**Finding the share of S replaced by Se at which Cu2HgSiS4 (I-42m) reaches a target density**

The task is to bring the density of Cu2HgSiS4 (I-42m) to 6.0 g/cm³, within 0.1 g/cm³, by changing the share of S replaced by Se. Each run is an r2SCAN calculation in the unnamed code. Only a fixed set of settings can be used. These are 0, 25, 50, 75 and 100 %.

The first setting is 0 %. It gives 5.2 g/cm³. The first run used the setting at one end of the range, and its result was too low. Only settings on one side remain. The next run uses 50 % and gives 5.8 g/cm³.

We draw a straight line through the last two results. It meets the target near 67 %. We run at 75 %, the closest setting, and get 6.0 g/cm³. The value matches 6.0 g/cm³ within the tolerance, and no further run is needed.